Search over biaxial strain in the (100) plane for a target mean nearest-neighbour distance of CsBaSb4 (Pm)

At which biaxial strain in the (100) plane does the mean nearest-neighbour distance of CsBaSb4 (Pm) reach 3.1740 Å, within 0.0009 Å? PET-OMat-S calculations in UPET answer this. You can run the calculation at -1, -0.5, 0, +0.5 and +1 %, but at no other setting.

The run at −0.5 % comes first and returns 3.1761 Å.

So far the result is too high, and stretching a crystal usually moves its atoms apart. The search therefore moves to −1 % and obtains 3.1717 Å. The target 3.1740 Å is bracketed by the neighbouring settings −1 % and −0.5 %, but neither result is close enough, so the search stops without a hit. −0.5 % is closest at 3.1761 Å. Interpolating linearly yields about −0.74 %.